Worked problem: a target minimum direct gap among crystals that contain nitrogen

From 10 crystals that contain nitrogen, find one with a minimum direct gap of 3.958 eV, to within 0.100 eV. Candidates are calculated singly with revPBE in GPAW. The crystal structures were relaxed beforehand with another method, PBEsol.

Already available for every candidate is its mean atomic mass:

| candidate | structure | mean atomic mass (u) |
|---|---|---|
| SiGeN2O | P2_1 | 28.9 |
| HfSi4GeN8 | Pm | 34.0 |
| Ba2TaGaN4 | P4mm | 72.7 |
| ZnGeN2 | Pna2_1 | 41.5 |
| TaGaPb2N4 | P4mm | 90.1 |
| HfSi5N8 | I-4 | 30.8 |
| Ge3N4 | I-43d | 39.1 |
| AlIn3N4 | Pm | 53.4 |
| GaInN2 | R-3m | 53.1 |
| ScInBN3 | Cm | 35.4 |

Guide for the choice: in earlier results for crystals that contain nitrogen, the minimum direct gap is mostly smaller where the mean atomic mass is higher.

The search begins with HfSi4GeN8, which gives 3.002 eV.

The result lies below the target, so SiGeN2O, whose mean atomic mass is lower at 28.9 u, is tried. It gives 3.923 eV.

Since this result meets the target within the tolerance, this crystal is the answer.